Here the task was to find, among 14 crystals that contain palladium, a crystal with a maximum atomic spin moment of 0.68 μB (tolerance 0.10 μB). We worked through them one by one with PBEsol calculations in Quantum ESPRESSO. The table below gave the density of states near the Fermi level for every candidate, taken from earlier calculations.

```
candidate    structure  DOS within 0.2 eV of the Fermi level (states/eV per atom)
FeCoNiPd          P2/m                                                        0.9
Ni3Pd2Pt3         Pmmm                                                        1.6
Ni6Pd             Immm                                                        1.6
FePd2Pt           Pmmm                                                        0.9
Mn2Co2Ni3Pd       Pmm2                                                        1.2
FeCo2Pd         P4/mmm                                                        0.9
Co2Ni3Pd          P3m1                                                        1.2
CoNi2Pd            R3m                                                        1.3
Fe2Co2Ni3Pd       Pmm2                                                        0.7
MnFePd6         P4/mmm                                                        0.7
NiPd3             C2/c                                                        1.6
Ni3Pd         P6_3/mmc                                                        1.9
CoNi3PdPt3       P-4m2                                                        1.2
MnNi2Pd            R3m                                                        1.7
```

Among crystals that contain palladium, earlier results showed a higher density of states near the Fermi level mostly going with a smaller maximum atomic spin moment, and that guided which candidate we picked.

First up was Ni3Pd2Pt3. Its maximum atomic spin moment was 0.80 μB. It was too high, so we went for a crystal with a higher density of states near the Fermi level. That was MnNi2Pd, at 1.7 states/eV per atom, and it came out at 2.01 μB. MnNi2Pd broke the rule of thumb and moved away from the target, so more than density of states near the Fermi level was at play. The search went on. With the result above the target, we chose Ni3Pd, which had a higher density of states near the Fermi level at 1.9 states/eV per atom, and got 0.75 μB. That matched the target of 0.68 μB, and the search ended after three runs.